Adjusting the biaxial strain in the (100) plane to set the band gap of Cs2GeSnBr6 (P4/m)

The question here is at which biaxial strain in the (100) plane the band gap of Cs2GeSnBr6 (P4/m) reaches 0.329 eV, within 0.005 eV. We answer it with PBE calculations in CP2K. Structural relaxation was done beforehand with PBEsol. Keep in mind that calculations can be run only at 0, +0.8, +1.6 and +2.4 %, so the answer has to be one of these settings.

At +2.4 %, the first calculation gives 0.359 eV. Because the first run already sat at the end of the range and came out too high, every remaining setting lies on one side of it. We therefore continued with +1.6 % and obtained 0.326 eV. The result lies within the tolerance, which completes the search after two runs.